The question is which biaxial strain in the (001) plane gives Ca3PCl3 (Pm-3m) a density of 2.473 g/cm³, to within 0.010 g/cm³. I answered it with PBEsol calculations in VASP 6.6.1. Runs are only available at -3, -1.5, 0, +1.5 and +3 %.

I started at +1.5 % and got 2.341 g/cm³. So far the result is too low. Because stretching a crystal usually lowers its density, the setting moves to 0 %, which gives 2.402 g/cm³. A straight line through the last two runs reaches the target at about -1.7 %. The nearest available setting is -1.5 %, which gives 2.466 g/cm³. That is within the tolerance, so the search stops here.

The table lists every run from above in the order it was made.

| strain (%) | density (g/cm³) |
|---|---|
| 1.5 | 2.341 |
| 0 | 2.402 |
| -1.5 | 2.466 |